### Tuning the density of TiWN2 (R-3m) through the pressure

The question here is at which pressure the density of TiWN2 (R-3m) reaches 11.21 g/cm³, within 0.01 g/cm³, and we answer it with PBEsol calculations in SIESTA. Now, runs can be done at 0, 1.5, 3 and 4.5 GPa, but not at any other setting.

Our opening run at 0 GPa yields 11.11 g/cm³.

What we have so far is too low. Physics helps here: pressure raises the density. Following that, the next setting is 3 GPa, and it gives 11.21 g/cm³. So we have hit the target of 11.21 g/cm³ within the tolerance, and it took two runs in total.